Among 17 crystals of four elements, we look for one with a band gap of 1.6 eV within 0.1 eV. LDA calculations in GPAW 26.7.0 with local orbitals handle one candidate after the other. All structures use geometries that r2SCAN relaxed beforehand. The table below lists the mean atomic mass of each candidate, which is already known.

```
candidate    structure  mean atomic mass (u)
HfSi2GeO8         P3m1                  36.3
CdPbTeS            R3m                 119.8
Zn3CdSeS3          R3m                  60.5
Mg3Zn2Pb3S8       C2/m                  67.6
WSi2GeO8          P3m1                  36.7
Cd5SnSeS5           Cm                  76.7
SnPbSeS           Amm2                 109.2
AlGa3SbAs3        Pmm2                  72.8
Ba2InBiO6        Fm-3m                  69.4
Cd5HgSeS5           Cm                  83.5
Ba2TlPCl2        P-6m2                  96.8
Al2GaIn5Te8         C2                 107.4
Zn3HgSeS3          R3m                  71.5
GaAgHg2Se4       I-42m                 111.8
Sn4SeSO6           R3m                  56.8
Mg2SiGeO6           Cc                  24.5
BeCd5SeS5           Cm                  67.5
```

For crystals of four elements, earlier results link a higher mean atomic mass to a smaller band gap in most cases, and the choice of the next candidate follows this trend.

1. The search begins with Zn3HgSeS3, which gives 0.8 eV.
2. Since the value is too low, we move to a lower mean atomic mass and calculate Sn4SeSO6 (56.8 u), which yields 1.5 eV.

This crystal reaches the target of 1.6 eV within the tolerance, and the search stops.